### Finding the pressure that gives HfBrN (Pmmn) a chosen lattice parameter c

The question here is at which pressure the lattice parameter c of HfBrN (Pmmn) reaches 8.15 Å, to within 0.04 Å. We answer it with optB88-vdW calculations in CP2K 2026.2. Keep in mind that the search is limited to the settings 0, 2, 4, 6 and 8 GPa, because runs can only be carried out at these.

We begin at 0 GPa and obtain 8.67 Å. The result so far is too high. Since pressure usually shortens the lattice parameters, the next setting should lie on the side that corrects this, so we ran 2 GPa, which gave 8.35 Å.

A straight line through the last two runs reaches the target at about 3.2 GPa. The nearest available setting is 4 GPa, which gives 8.14 Å. That is close enough to the target of 8.15 Å, and no further runs were needed. In total the search took three runs.

All runs mentioned so far appear below, listed in the order they were made.

| pressure (GPa) | c (Å) |
|---|---|
| 0 | 8.67 |
| 2 | 8.35 |
| 4 | 8.14 |